# Choice of the strain along [0001] under uniaxial stress for a given mean nearest-neighbour distance of AlCuAg (P3m1)

Calculations with PBEsol in VASP are used to find at which strain along [0001] under uniaxial stress the mean nearest-neighbour distance of AlCuAg (P3m1) comes to 2.63 Å, within 0.01 Å. Calculations can be done at -2.4, -1.2, 0, +1.2 and +2.4 % only.

We start at −1.2 %. The result is 2.59 Å. The value so far is too low. Since stretching a crystal usually moves its atoms apart, the next setting is 0 %. It gives 2.60 Å. From a straight line through the last two points, the target lies at about +3.6 %. The run at +2.4 % gives 2.63 Å. This is within the tolerance, so the search ends.